Screening crystals that contain silver for a wanted value of the mean nearest-neighbour distance

Target: a mean nearest-neighbour distance of 2.39 Å, within 0.03 Å, among 11 crystals that contain silver. Method: PET-OMat-S+D3(BJ) in UPET 0.3.1, one candidate per run.

The following table lists the candidates with their mean atomic mass, which is known beforehand.

| candidate | structure | mean atomic mass (u) |
|---|---|---|
| InAgO2 | R-3m | 63.7 |
| AlAgCl4 | C2/m | 46.1 |
| Ag2BiPS4 | C2/m | 73.0 |
| Ag2BiSbS4 | C2/m | 84.3 |
| BaAg2GeS4 | I-42m | 69.2 |
| K2Ag4IBrCl4 | Pm | 71.5 |
| AlAgO2 | P6_3/mmc | 41.7 |
| K2VAgTe4 | Fddd | 93.4 |
| Ag3AsSe3 | R3c | 90.8 |
| AlAgO2 | R-3m | 41.7 |
| Ag2BiAsS4 | C2/m | 78.5 |

The choice of candidates is guided by a trend seen in earlier results for crystals that contain silver: where the mean atomic mass is higher, the mean nearest-neighbour distance is mostly larger as well.

K2Ag4IBrCl4 is calculated first, and its mean nearest-neighbour distance is 2.71 Å. The value is too high, so the search turns to a lower mean atomic mass: AlAgCl4, at 46.1 u, gives 2.39 Å. This value satisfies the tolerance, and the search among the crystals stops with this one.